At what biaxial strain in the (0001) plane does the mean nearest-neighbour distance of GaCuO2 (R3m) reach 1.887 Å, within 0.002 Å? Calculations with PBEsol in VASP were used to find out. Calculations are available only at the following settings: -3, -1.5, 0, +1.5 and +3 %.

Starting from 0 %, the first result is 1.900 Å. The value so far is too high. Since stretching a crystal usually moves its atoms apart, the next setting to try is -1.5 %, which gives 1.891 Å. The direction was right, but the step fell short. The next run, at -3 %, gives 1.886 Å. The search is finished: the result lies within the tolerance, reached in three runs. Interpolation between the runs gives about -2.70 % as the setting for exactly 1.887 Å.

For reference, here are the runs from this entry in the order in which they were done.

| strain (%) | mean nearest-neighbour distance (Å) |
|---|---|
| 0 | 1.900 |
| -1.5 | 1.891 |
| -3 | 1.886 |